Goal: a volume per atom of 21.9 Å³ for GaAlAs2 (P3m1), within 0.1 Å³, by choosing the pressure. Method: PBEsol, run in GPAW 26.7.0. Only the settings 0, 2, 4 and 8 GPa are open to us.

The search starts at 2 GPa, which gives 22.4 Å³. At this point the value is too high. A known fact helps here: pressure lowers the volume per atom. It points the search toward 4 GPa. The value for 4 GPa is 21.9 Å³. This falls within the tolerance. No further runs are needed.